For InCuSe2 (I-42d), we search for the biaxial strain in the (001) plane that yields a mean nearest-neighbour distance of 2.457 Å within 0.001 Å, running PBEsol calculations in the unnamed plane-wave code. Only the settings -1.5, -0.75, 0, +0.75 and +1.5 % enter the calculations, so the answer must come from among them.

Starting at 0 %, we find 2.449 Å.

The current result is too low, and stretching a crystal usually moves its atoms apart. The next run therefore uses +1.5 % and yields 2.457 Å. The value now falls within the tolerance, which ends the search after two runs.